Task: find the biaxial strain in the (0001) plane that gives MgZnO2 (R-3m) a volume per atom of 9.505 Å³, within 0.030 Å³. The answer comes from MACE-MPA-0 calculations done in MACE 0.3.16. Only -4.5, -3, -1.5 and 0 % are possible as settings for the runs.

The first run, at 0 %, gives 9.900 Å³. So far the result is too high. It is known that stretching a crystal usually gives it more volume. This points to -3 % as the next setting, which gives 9.486 Å³. That meets the target within the tolerance, so the search finishes with two runs. Interpolated between the runs, 9.505 Å³ itself lies at about -2.86 %.